Using PET-OMAD-S in UPET 0.3.1, we will calculate the formation energy of 12 crystals that contain aluminium one by one until we find one at −1.15 eV/atom, allowing a deviation of 0.04 eV/atom. From earlier calculations we already know the volume per atom of each candidate. The table lists them.

```
candidate	volume per atom (Å³)
AlGaAg2S4 (I-4)	20.82
Al6GaInAs8 (Imm2)	23.50
Al4SbAs2P (R3m)	23.65
Al3InN4 (P3m1)	11.66
YScAlGaN4 (P2/m)	11.26
TiAlWMo (F-43m)	15.28
Al3SbAs2 (Cm)	24.88
MgSc2AlAg4 (P4/mmm)	17.79
HfAlPd2 (P6_3/mmc)	16.54
Sc2AlBN4 (Cm)	11.00
Al2Ga6AsP7 (P3m1)	20.51
Y3Sc2AlN6 (P3m1)	12.22
```

Among crystals that contain aluminium, those with a larger volume per atom have mostly shown a higher formation energy in earlier results. That rule guides the choice here.

We begin with HfAlPd2. Its calculated formation energy is −0.85 eV/atom. Because the result is too high, we choose Al3InN4, whose volume per atom of 11.66 Å³ is smaller. Its result is −1.04 eV/atom. The value lies above the target. A crystal with a smaller volume per atom is therefore next: Sc2AlBN4, whose volume per atom is 11.00 Å³. It gives −1.27 eV/atom. That falls short, so the next candidate is YScAlGaN4, with a larger volume per atom of 11.26 Å³. Its result is −1.16 eV/atom. Here we have found the crystal we wanted, after four runs.